### Control of the lattice parameter c of Al4AsP3 (Amm2) by the share of P replaced by N

To find where the lattice parameter c of Al4AsP3 (Amm2) equals 10.71 Å within 0.10 Å, we vary the share of P replaced by N and calculate each setting with PBEsol in VASP. We compute this quantity only at 0, 33.3, 66.7 and 100 %.

At 0 %, the calculation yields 11.05 Å.

The search starts at one end of the range, where the value turns out too high. The remaining settings all lie on one side, and the run with 33.3 % returns 10.45 Å. The results for 0 % and 33.3 % enclose the target of 10.71 Å, but the available settings do not allow a closer approach. The nearest result comes from 33.3 % and equals 10.45 Å. Linear interpolation gives an estimate of about 19 % for the target.